The target is a lattice parameter b of 12.879 Å for KNaGeAs2 (C2), with a tolerance of 0.002 Å. The setting varied is the share of Ge replaced by Si. Each run uses PBE in GPAW. Calculations could be carried out at 0, 25, 50, 75 and 100 % and at no other settings.

At 0 %, the calculation yields 12.915 Å.
Since the first setting lies at one end of the range, a result that is too high leaves only one side open. The search moves to 25 %. This run gives 12.911 Å.
The last step went the right way but not far enough. The next run is at 75 %, further on. It gives 12.891 Å.
The direction was right, but the step was too small. A run at 100 % goes further and yields 12.878 Å.
The result falls within the tolerance. In total, the search took four runs.
By interpolation, the setting for exactly 12.879 Å is about 98.1 %.

Each run mentioned so far appears in the table below. Rows follow the order in which the runs were made.

| share replaced (%) | b (Å) |
|---|---|
| 0 | 12.915 |
| 25 | 12.911 |
| 75 | 12.891 |
| 100 | 12.878 |